### Screening antimony-doped crystals by maximum gap near the Fermi level

Which of 8 antimony-doped crystals has a maximum gap near the Fermi level of 1.126 eV, within 0.080 eV? We calculate the maximum gap near the Fermi level for one candidate at a time, using PBEsol in GPAW.

For every candidate, the distance to the site's neighbours is already known from earlier calculations. Here they are.

```
candidate,crystal structure,defect,mean distance to neighbours (Å)
GeTe,R3m,"Sb-doped, +1% biaxial strain in the (0001) plane, cell of 32 atoms",2.89
BaGa4Se7,Pc,"Sb-doped, cell of 24 atoms",2.62
Ge4SnTe4Se,Cm,"Sb-doped, cell of 30 atoms",2.86
ZrHfGe2O8,I-4m2,"Sb-doped, cell of 36 atoms",1.93
Si3GeSn,Cm,"Sb-doped, cell of 30 atoms",2.60
SiC,wurtzite,"Sb-doped, cell of 36 atoms",2.08
Si5Ge,C2/m,"Sb-doped, cell of 24 atoms",2.58
Si7Ge3,R3m,"Sb-doped, cell of 30 atoms",2.59
```

A trend from earlier results guides the choice. Among antimony-doped crystals, those whose distance to the site's neighbours is larger mostly have a maximum gap near the Fermi level that is smaller.

The search opens with Sb-doped Ge4SnTe4Se, whose maximum gap near the Fermi level turns out to be 0.231 eV. That is too low, so next we pick a crystal with a smaller distance to the site's neighbours: Sb-doped Si5Ge, at 2.58 Å. It gives 0.337 eV. The result falls short of the target. So we look for a smaller distance to the site's neighbours and take Sb-doped SiC, with 2.08 Å. Its result is 2.158 eV. In all, three runs were made, and none produced the crystal we were after. The rule that steered the search, read together with these results, places the wanted distance to the site's neighbours between 2.08 Å and 2.58 Å. No untried candidate has a value there. The closest was Sb-doped Si5Ge, at 0.337 eV.